### Search among crystals with the half-Heusler structure for a given heat capacity at 300 K

Among 12 crystals with the half-Heusler structure, a crystal with a heat capacity at 300 K of 23.80 J/(K·mol of atoms) is sought, within a tolerance of 0.06 J/(K·mol of atoms). Each candidate is calculated in turn, with PET-OMAD-S in UPET 0.3.1. From previous calculations, the following values of the mean nearest-neighbour distance are known for the candidates.

```
candidate  mean nearest-neighbour distance (Å)
ZrPtGe                                    2.66
LuPtSb                                    2.80
MgZnSn                                    2.75
ZrPdGe                                    2.64
YNiBi                                     2.77
LiInGe                                    2.72
MgAgSn                                    2.79
VRuSi                                     2.45
HfPtGe                                    2.64
MgPdBi                                    2.78
TiPtGe                                    2.56
LiInSn                                    2.89
```

The choice is guided by a trend seen in earlier results for crystals with the half-Heusler structure: where the mean nearest-neighbour distance is larger, the heat capacity at 300 K is mostly higher as well.

1. For MgZnSn, the first candidate, the calculation gave 25.16 J/(K·mol of atoms).
2. The result exceeds the target. The next candidate is therefore VRuSi, whose mean nearest-neighbour distance is smaller at 2.45 Å. Its result was 22.91 J/(K·mol of atoms).
3. The straight line through the two latest results met the target at a mean nearest-neighbour distance of about 2.57 Å, and TiPtGe, at 2.56 Å, was the nearest candidate left. It gave 23.38 J/(K·mol of atoms).
4. Drawing a straight line through the previous two results pointed to a mean nearest-neighbour distance of about 2.66 Å. Among those left, ZrPtGe (2.66 Å) was closest. Its result was 23.81 J/(K·mol of atoms).

This identifies the crystal in question, and no further candidates were examined.